Search over biaxial strain in the (0001) plane for a target density in CuScO2 (R-3m)

Objective: a density of 4.27 g/cm³ ± 0.01 g/cm³ for CuScO2 (R-3m), reached by adjusting the biaxial strain in the (0001) plane. Method: r2SCAN-L, run in VASP 6.6.1. The available settings are limited to 0, +1.5, +3 and +4.5 %, and no runs are possible in between.

The first run, at +1.5 %, gives 4.45 g/cm³. Status: the value is too high. It is known that stretching a crystal usually lowers its density. Setting +3 % lies on the side this indicates, and its result is 4.36 g/cm³. The last two runs, joined by a straight line, point to roughly +4.5 %. Run at +4.5 %: 4.27 g/cm³. This is within tolerance of the target, and the search ends.